We looked for the pressure that brings the lattice parameter a of Ti5Se4 (I4/m) to 9.61 Å, with a tolerance of 0.02 Å, using PET-OMat-S in UPET. Our choice was restricted to the settings we could actually run, which were 0, 2.5, 5 and 7.5 GPa.

The run at 0 GPa comes out at 9.75 Å. So far the value is too high. We know that pressure usually shortens the lattice parameters, so the next step was 2.5 GPa, which gave 9.66 Å. Drawing a straight line through the last two results puts the target near 3.9 GPa, so we ran the closest available setting, 5 GPa, and got 9.58 Å. The target of 9.61 Å lies between the results for 2.5 GPa and 5 GPa, which are neighbouring settings, but neither result is within the tolerance. The closest one is 5 GPa with 9.58 Å. A straight line between the two results would reach the target at about 4.1 GPa.